Here is the search for a density of 5.032 g/cm³, within 0.200 g/cm³, among 14 crystals that contain cadmium. The density was calculated for one candidate at a time, with PBEsol in Quantum ESPRESSO. We already have the mean atomic mass for all of them, as listed here.

```
candidate            mean atomic mass (u)
CdHgSeS (P3m1)                      106.0
Cd2SeS (C2)                          84.0
Cd3SeS2 (P3m1)                       80.1
Cd5Se4S (Immm)                       91.0
Sr2CdWS6 (I4/m)                      66.4
LiCdAg2 (P4/mmm)                     83.8
CdGeP2 (Cm)                          61.7
MgCd2SeS2 (Imm2)                     65.4
Al2Cd3HgPd2 (Pm)                    100.6
MgBeCdS3 (P3m1)                      40.3
BeCd3Te4 (P-43m)                    107.1
ZnCd2Br4F2 (I4/mmm)                  72.0
MgCdS2 (P-4m2)                       50.2
SrCa6Cd (P4/mmm)                     55.1
```

Past results for crystals that contain cadmium show the mean atomic mass and density rising together for the most part, with a higher mean atomic mass generally meaning a higher density. That shaped the order of the search.

I started with BeCd3Te4, which came out at 5.763 g/cm³. With the result too high, I turned to Al2Cd3HgPd2, which has a lower mean atomic mass (100.6 u), and obtained 9.088 g/cm³. Al2Cd3HgPd2 went the wrong way, contrary to the rule of thumb, which shows that the mean atomic mass is not the whole story. Being above the target, this pointed towards a lower mean atomic mass, so I took CdGeP2 next, with a mean atomic mass of 61.7 u, and got 4.504 g/cm³. A linear estimate from the last two points suggests a mean atomic mass of roughly 66.2 u. The closest remaining candidate is Sr2CdWS6 at 66.4 u, which gave 4.942 g/cm³. This crystal fits the target, so no further candidates needed checking.